Which of 9 crystals that contain cobalt comes to a net spin moment per atom of 0.21 μB, within 0.03 μB, is found by calculating the candidates one after another with PBEsol in GPAW.

The table below gives the density of states near the Fermi level for each candidate, taken from earlier calculations.

| candidate | DOS within 0.2 eV of the Fermi level (states/eV per atom) |
|---|---|
| Fe2CoPt2Ir3 (Pmm2) | 1.072 |
| AlCoRh (P3m1) | 0.881 |
| In2Co2NiAu (P3m1) | 0.862 |
| AlCo3 (Pmmn) | 1.213 |
| Al5CoNi2Ru (Pmm2) | 0.765 |
| InCo4Bi (P-6m2) | 1.730 |
| Co2Cu3AgBi2 (R3m) | 0.853 |
| Co2CuAg3 (P2/m) | 0.896 |
| Co3Au3Sn2 (P-6m2) | 1.124 |

Among crystals that contain cobalt, a higher density of states near the Fermi level has mostly gone together with a larger net spin moment per atom in earlier results, and the search makes use of this. We start with In2Co2NiAu. Its net spin moment per atom is 0.28 μB. This is too high, so the next candidate should have a lower density of states near the Fermi level: Al5CoNi2Ru, with 0.765 states/eV per atom. It gives 0.20 μB. The target of 0.21 μB has now been reached closely enough, and this crystal ends the search after two runs.